The task is to find which of 15 crystals of three elements has a band gap of 1.4 eV, to within 0.2 eV. Calculations with r2SCAN+D3(BJ) in the unnamed plane-wave code give the band gap of one candidate at a time. A prior relaxation with r2SCAN supplies the crystal structures for these calculations.

The known mean atomic mass of the candidates is collected in the following table.

```
candidate	mean atomic mass (u)
NbGaO4 (C2/m)	37.77
In5P3N2 (R3m)	69.50
Al3GaO6 (R-3)	24.67
Ta2Nb3As5 (C2/m)	101.52
RbTe2Se6 (R-3m)	90.50
ScAlO3 (Cm)	23.99
Nb2Cu3O8 (P-1)	38.80
Cd3SeS2 (Imm2)	80.05
Cu2SiS3 (Cmc2_1)	41.89
SiSn6C5 (Cm)	66.70
Na3NbO8 (I-42m)	24.16
Ti6NO (P-31c)	39.65
In3AsP2 (P3m1)	80.22
Ti2N2O (Cmc2_1)	27.95
ZnGeO3 (R3c)	37.20
```

Among crystals of three elements, a higher mean atomic mass mostly goes with a smaller band gap, as earlier results show. The search uses this to pick candidates. For the first candidate, ScAlO3, the calculation gives 3.6 eV. The value lies above the target, and SiSn6C5, with a higher mean atomic mass of 66.70 u, comes next. The calculation yields 0.0 eV. A linear estimate calls for a mean atomic mass of about 50.09 u. The nearest candidate still untried is Cu2SiS3, at 41.89 u, and its result is 1.5 eV. This crystal fits the target of 1.4 eV, and the search concludes after three runs in total.